**Matching the minimum direct gap to a target across crystals that contain aluminium**

Which of 10 crystals that contain aluminium has a minimum direct gap of 4.5 eV, within 0.2 eV? The minimum direct gap is calculated with rSCAN in Quantum ESPRESSO 7.5, one candidate at a time. Relaxation of the structures had been done earlier, with PBEsol.

The mean atomic mass of each candidate, known beforehand, is listed below.

| candidate | mean atomic mass (u) |
|---|---|
| YAlO3 (P3m1) | 32.8 |
| LiAlH4 (P-43m) | 6.3 |
| La2ScAlO6 (I4/m) | 44.6 |
| ScAlN2 (P-3m1) | 25.0 |
| Y6ScAlN8 (P2/m) | 44.8 |
| AlN (wurtzite) | 20.5 |
| YAlO3 (P6_3/mmc) | 32.8 |
| La2ScAlO6 (P4/mmm) | 44.6 |
| YAlO3 (cubic perovskite) | 32.8 |
| AlF3 (R-3c) | 21.0 |

In earlier results for crystals that contain aluminium, mean atomic masses and minimum direct gaps mostly move in opposite directions: a higher mean atomic mass, a smaller minimum direct gap. The selection follows this trend.

The first candidate is YAlO3 (cubic perovskite), with a minimum direct gap of 4.0 eV.

Since that is too low, ScAlN2, with a lower mean atomic mass of 25.0 u, is next. Result: 1.8 eV.

The result for ScAlN2 moved away from the target, against the rule of thumb, so the mean atomic mass is not all that matters. Since that is too low, LiAlH4, with a lower mean atomic mass of 6.3 u, is next. Result: 5.8 eV.

Too high, so next comes a crystal with a higher mean atomic mass: AlN, at 20.5 u. It gives 4.7 eV.

That is the crystal sought. Search complete after four runs.